# Selection of a crystal with a prescribed elastic constant C11 from crystals that contain silicon

The aim is to identify, among 10 crystals that contain silicon, a crystal whose elastic constant C11 is 259 GPa to within 10 GPa. Candidates are calculated one after another with SevenNet-l3i5 using SevenNet 0.13.0.

Values of mean nearest-neighbour distance from earlier calculations are available for all candidates and are shown here.

| candidate | structure | mean nearest-neighbour distance (Å) |
|---|---|---|
| Si7Ge | P-43m | 2.3760 |
| YGaSi | P-62m | 2.6516 |
| MgZnAgSi | F-43m | 2.8005 |
| Si3N4 | I-43d | 1.7557 |
| MgZn3Si4N8 | R-3m | 2.0005 |
| TaVSiC | R3m | 2.2112 |
| Fe3Si | Pm-3n | 2.3127 |
| Zn2Si2C3 | R3m | 1.9192 |
| TiCo6SiGe5 | P-6m2 | 2.3940 |
| CoNi4Si10 | I4/mmm | 2.3319 |

In earlier results for crystals that contain silicon, the elastic constant C11 was mostly lower when the mean nearest-neighbour distance was larger. This tendency is used to select among the candidates. Calculated first, Fe3Si has an elastic constant C11 of 363 GPa. The value is above the target. Next comes a crystal with a larger mean nearest-neighbour distance: YGaSi, at 2.6516 Å. Its result is 74 GPa. A straight line through the last two results puts the target at a mean nearest-neighbour distance of about 2.4347 Å. Of the remaining candidates, TiCo6SiGe5 comes nearest (2.3940 Å) and gives 252 GPa. This crystal is the one that was sought, and the search ends here.